Search over share of Te replaced by Se for a chosen density of TeO3 (Pnma)

The aim was to find the share of Te replaced by Se at which the density of TeO3 (Pnma) reached 5.7 g/cm³, within 0.1 g/cm³. This was determined by calculations with PBE in VASP. Only the settings 0, 25, 50, 75 and 100 % were open to calculation.

A first calculation at 100 % yielded 5.0 g/cm³. At the outermost setting, the first run had returned a value below the target. The search continued on the one remaining side with 50 %, which gave 5.5 g/cm³. From the last two runs, a linear estimate placed the target at roughly 30 %. The nearest setting available was 25 %, which gave 5.7 g/cm³. This met the tolerance, and the search stopped after three runs.